## Selection of crystals of four elements by mean nearest-neighbour distance

The aim was to find which of 9 crystals of four elements had a mean nearest-neighbour distance of 2.79 Å, within 0.04 Å. The mean nearest-neighbour distance was calculated for one candidate at a time with PBE in VASP 6.6.1. The following table lists the mean atomic mass of each candidate, which was known before any calculation.

| candidate | mean atomic mass (u) |
|---|---|
| YAlIn2N4 (P3m1) | 50.19 |
| Cs2IrI3Cl3 (R3m) | 105.01 |
| Al2GaSbAs2 (I-4m2) | 65.88 |
| K2NaAu3Sb2 (R-3m) | 116.95 |
| Fe2RuBiO6 (R3) | 51.77 |
| Al2GaSb2As (P3m1) | 73.69 |
| AlCoAgPt (P4mm) | 97.22 |
| Ni2AsPS2 (P2_1) | 47.90 |
| Cs2AlAuI6 (P4/mmm) | 125.12 |

For crystals of four elements, earlier results indicated that the mean nearest-neighbour distance is mostly larger where the mean atomic mass is higher. This was used to pick candidates.

Ni2AsPS2 was taken as the first candidate. Its mean nearest-neighbour distance was 2.26 Å.

To raise the value, a higher mean atomic mass was needed. AlCoAgPt, with a mean atomic mass of 97.22 u, came next and gave 2.58 Å.

The result was below the target, and the next candidate was chosen with a higher mean atomic mass. This was K2NaAu3Sb2 (116.95 u), which gave 3.05 Å.

A straight line through the last two results put the target at a mean atomic mass of about 106.04 u. Of the crystals left, Cs2IrI3Cl3 came nearest (105.01 u), and it gave 2.81 Å.

With this, the crystal matching 2.79 Å had been found, after four runs.